Which of 14 crystals that contain selenium has a minimum direct gap of 1.343 eV, within 0.070 eV? To answer this, the minimum direct gap is calculated for one candidate at a time with LDA (VWN) in FLEUR MaX-R8.1. The calculations start from structures previously relaxed with PBEsol.

Known values of the mean atomic mass for all candidates appear in the table below.

| candidate | structure | mean atomic mass (u) |
|---|---|---|
| MgZnSe2 | P3m1 | 61.91 |
| MgBeSe2 | R-3m | 47.81 |
| Pb2SeS | R-3m | 131.36 |
| ZnCd3Se2S2 | Cmm2 | 78.08 |
| RbLaSe2 | R-3m | 95.58 |
| MgZnSe2 | R-3m | 61.91 |
| ZnCd3Se4 | P-43m | 89.81 |
| Zn2TeSe | P-4m2 | 84.33 |
| Cd3Se2S | P3m1 | 87.87 |
| MgCdSe2 | P3m1 | 73.66 |
| SrZrSeO2 | P4/mmm | 57.96 |
| Pb2TeSe | R-3m | 155.24 |
| FeSe2 | Pnnm | 71.26 |
| Zn2SeS | R3m | 60.45 |

Guided by earlier results for crystals that contain selenium, in which a higher mean atomic mass mostly came with a smaller minimum direct gap, the search picks its candidates accordingly.

1. Calculation begins with MgZnSe2 (R-3m), which gives 0.522 eV.
2. Since the result falls short of the target, the next candidate is MgBeSe2, with a lower mean atomic mass of 47.81 u. Its result is 1.390 eV.

The target is met by MgBeSe2, which gives 1.390 eV. In total, two runs were needed.